Calculations at the PBEsol level in SIESTA are used here to find at which strain along [100] under uniaxial stress the volume per atom of Hf3Ti2NbN6 (Amm2) equals 10.747 Å³, within 0.020 Å³. For now, the runs are limited to the settings 0, +1.5, +3 and +4.5 %.

The search begins at +1.5 %, which gives 10.859 Å³. So far the result is too high. It is known that stretching a crystal usually gives it more volume. Following this, the search moves to 0 % and obtains 10.750 Å³. The search is complete after two runs, since the value meets the tolerance.